Question: which of the 11 crystals that contain aluminium reaches an elastic constant C11 of 57.4 GPa, within 8.0 GPa? It is answered by calculating one candidate at a time with optB88-vdW in CP2K. Known formation energies of the candidates, from earlier calculations, are listed below.

```json
[
  {"candidate": "AlGaInSb3", "structure": "P3m1", "formation energy (eV/atom)": -0.17},
  {"candidate": "AlGaBi2", "structure": "P3m1", "formation energy (eV/atom)": 0.00},
  {"candidate": "AlIn2Sb2As", "structure": "I-4m2", "formation energy (eV/atom)": -0.19},
  {"candidate": "LiAlS2", "structure": "R-3m", "formation energy (eV/atom)": -1.49},
  {"candidate": "Al2SbAs", "structure": "R3m", "formation energy (eV/atom)": -0.42},
  {"candidate": "AlInSbAs", "structure": "P3m1", "formation energy (eV/atom)": -0.26},
  {"candidate": "InAlN2", "structure": "P3m1", "formation energy (eV/atom)": -0.77},
  {"candidate": "AlRu", "structure": "CsCl type", "formation energy (eV/atom)": -0.63},
  {"candidate": "AlGaInAs3", "structure": "P3m1", "formation energy (eV/atom)": -0.36},
  {"candidate": "Al2Ge2Te5", "structure": "P-3m1", "formation energy (eV/atom)": -0.28},
  {"candidate": "AlGaBi2", "structure": "I-42d", "formation energy (eV/atom)": -0.02}
]
```

Among crystals that contain aluminium, a higher formation energy has mostly gone with a lower elastic constant C11 in earlier results, so the search uses this as a guide. First comes AlIn2Sb2As. Its elastic constant C11 is 78.0 GPa. To bring the value down, AlGaBi2 (I-42d) is taken next, since its formation energy is higher (-0.02 eV/atom). The result is 54.7 GPa. Here the crystal meets the target of 57.4 GPa, and no further candidates need checking.